This search looks for the biaxial strain in the (0001) plane at which AlMo3C2 (P6_3/mmc) has a volume per atom of 12.80 Å³, within 0.03 Å³. Each run uses r2SCAN in VASP. Runs are available only at -2.4, -1.2, 0, +1.2 and +2.4 %.

Run one is at -2.4 % and gives 12.12 Å³. The last result was too low. The next setting was chosen on the side indicated by a known effect. That effect is that stretching a crystal usually gives it more volume. With -1.2 %, the value is 12.28 Å³. From a straight line through the last two runs, the target lies at about +2.7 %. At +2.4 %, the nearest setting, the result is 12.79 Å³. The target of 12.80 Å³ is reached within the tolerance. The search ends here after three runs.